The task is to find, among 13 films with (001) faces, a crystal with an electron affinity of 3.3 eV give or take 0.1 eV. We work through the candidates one by one, using HSE06@PBE in GPAW. Before these calculations, all structures were relaxed with r2SCAN. Here are the values of band gap for the candidates, known from earlier calculations.

```
candidate     crystal structure              film  band gap (eV)
ZnSb(001)                  Pbca            12.1 Å          0.722
CaZnF4(001)              I4_1/a             8.2 Å          7.516
PbS(001)              rock salt             5.9 Å          2.300
NaMgF3(001)                Pnma             8.0 Å          8.041
Na3SbS4(001)              I-43m            14.2 Å          3.140
MgSe(001)             rock salt            10.9 Å          2.929
MgGeO3(001)                Pnma             5.0 Å          3.929
NaH(001)              rock salt            16.8 Å          4.107
ZrHfO4(001)             P-42_1m            12.9 Å          5.522
NaBrO3(001)               P2_13            13.3 Å          6.202
BaWO4(001)               I4_1/a            12.5 Å          6.354
SiGe2(001)                 C2/c  12.9 Å, H-capped          1.465
AgReO4(001)              I4_1/a            11.3 Å          3.723
```

Among films with (001) faces, a larger band gap usually goes with a smaller electron affinity, according to earlier results. This helps us decide which candidate to try next.

Starting with ZrHfO4(001), we find an electron affinity of 1.4 eV. That is too low, so next we take a crystal with a smaller band gap: SiGe2(001), whose band gap is 1.465 eV. It gives 3.3 eV. That makes this crystal the one we wanted, and the search is done.